Suppose we need a crystal with a maximum zone-centre phonon frequency without LO shift of 152.42 cm⁻¹, within 20.00 cm⁻¹, from a set of 9 crystals that contain calcium. Calculations with PBE in the unnamed code are done for one candidate after another.

The table below lists the bulk modulus of each candidate, taken from earlier calculations.

| candidate | structure | bulk modulus (GPa) |
|---|---|---|
| CaLaTa2O6 | Fm-3m | 189.8 |
| CaLiAs | P-62m | 44.6 |
| CaMgNb2P4 | P4/mmm | 109.9 |
| Ca2TiSnO6 | Pmm2 | 93.4 |
| CaClF | P4/nmm | 46.4 |
| Ca2YInTe5 | P2_1 | 30.9 |
| Ca2BrCl3 | P-6m2 | 24.2 |
| SrCa2F6 | I4/mmm | 72.6 |
| BaCa5 | C2/m | 15.0 |

Earlier results help here. Among crystals that contain calcium, those whose bulk modulus is higher mostly have a maximum zone-centre phonon frequency without LO shift that is higher, and this guides the choice. A first calculation for CaLiAs yields a maximum zone-centre phonon frequency without LO shift of 365.84 cm⁻¹. The result is too high. Following the rule of thumb, we pick BaCa5, which has a lower bulk modulus of 15.0 GPa, and obtain 140.25 cm⁻¹. This is the crystal we wanted, and the search ended after two runs.